**The in-plane stress of NiSi (Pnma) as a function of biaxial strain in the (001) plane**

We seek the biaxial strain in the (001) plane for which the calculated in-plane stress of NiSi (Pnma) equals 5.0 GPa within 0.6 GPa. All runs use PBE in VASP. Runs can be carried out at -2, -1, +1 and +2 %, and at no other setting.

The search starts at -2 %. The result there is -5.9 GPa. Result so far: too low. Physical basis for the next step: more stretching needs more tensile stress. Next setting: -1 %, giving -2.8 GPa. Since the last step did not go far enough, the search proceeds to +1 %, where the result is 2.7 GPa. A straight line through the last two points puts the target near +1.8 %. We run at +2 %, the nearest available setting, and obtain 5.1 GPa. The target is reached within the tolerance after four runs, and the search ends here.